The question here is at which share of Ga replaced by Al the lattice parameter c of InGaZnO4 (R3m) reaches 25.6616 Å, within 0.0070 Å. Calculations with PBEsol in VASP answer it. Keep in mind that we can only run the calculations at 0, 33.3, 66.7 and 100 %, so the answer has to be one of those settings.

The first run, at 33.3 %, gives 25.7446 Å. The value is too high, but a single run cannot show which way the setting should change. A second run at 66.7 % gives 25.6968 Å. From the last two runs, a linear estimate gives about 91 %. Taking the nearest available setting, 100 %, the result is 25.6599 Å. This is close enough to the target of 25.6616 Å, and the search ends after three runs.

Below are all the runs described above, listed in the order I made them.

| share replaced (%) | c (Å) |
|---|---|
| 33.3 | 25.7446 |
| 66.7 | 25.6968 |
| 100 | 25.6599 |